Which of 15 crystals that contain arsenic has a density of 8.5 g/cm³, to within 0.1 g/cm³? Each candidate is calculated in turn with r2SCAN+D4 in VASP 6.6.1. The table below gives the known mean atomic mass of every candidate.

```
candidate     structure  mean atomic mass (u)
AlGa3BiAs3         Amm2                    84
BAs         zinc blende                    43
AlAs           wurtzite                    51
TmAs          rock salt                   122
Ga2AsP            P-4m2                    61
AlInAs2           P-4m2                    73
Al3AsPN            P3m1                    33
GaAs           wurtzite                    72
GaAlAs2           P-4m2                    62
B2AsN             P-4m2                    28
BaMg2As2          P-3m1                    67
InAs        zinc blende                    95
GaAs        zinc blende                    72
AlAs          rock salt                    51
CaMg2As2          P-3m1                    48
```

Among crystals that contain arsenic, a higher mean atomic mass has mostly gone with a higher density in earlier results. The search uses this to pick the next candidate. The search starts with Al3AsPN, which gives 3.2 g/cm³. This is too low, so a crystal with a higher mean atomic mass is tried next: TmAs, whose mean atomic mass is 122 u. It gives 8.5 g/cm³. This crystal is therefore the one that was looked for, and no further candidates need checking.